Finding the pressure that gives CsGaO2 (Fd-3m) a chosen band gap

This section asks what pressure brings the band gap of CsGaO2 (Fd-3m) to 5.65 eV. A tolerance of 0.05 eV applies, and the calculations use mBJ in VASP 6.6.1. All calculations start from structures that had been relaxed with r2SCAN. Calculations are available only at 0, 5, 10 and 15 GPa.

At 0 GPa, the first calculation gives 4.95 eV. The first run used an extreme setting, and its value was too low. Only settings on one side therefore remain. The next run uses 10 GPa. It gives 5.66 eV. This meets the target of 5.65 eV within the tolerance. Two runs were needed in total.